Pressure as a route to a target lattice parameter c in Li2Nb4O11 (C2/m)

Calculations with PBE+D3(BJ) in the unnamed plane-wave code are used to find at which pressure the lattice parameter c of Li2Nb4O11 (C2/m) comes to 8.93 Å, within 0.04 Å. Runs could be performed at 0, 3, 6, 9 and 12 GPa and at no other settings.

Starting at 0 GPa, the value obtained is 9.46 Å.

The value so far was too high. Since pressure usually shortens the lattice parameters, the next run moved to 6 GPa, which gave 8.92 Å.

The result falls within the tolerance, which concluded the search.

Interpolating between the runs places the exact value of 8.93 Å at about 5.89 GPa.